Which pressure brings the volume per atom of ScSb (rock salt) to its target value

At what pressure does the volume per atom of ScSb (rock salt) come to 24.935 Å³, within 0.090 Å³? To answer this, we ran calculations with r2SCAN in the unnamed plane-wave code at a sequence of settings. The set of settings we were able to run comprises 0, 1.5, 3 and 6 GPa and nothing else.

At 0 GPa, the first calculation returned 25.445 Å³. The value obtained so far was too high, and since pressure lowers the volume per atom, the search moved to 1.5 GPa, which gave 24.933 Å³. Since this is within the tolerance, the search was complete. An interpolation between the runs puts the setting for exactly 24.935 Å³ at roughly 1.49 GPa.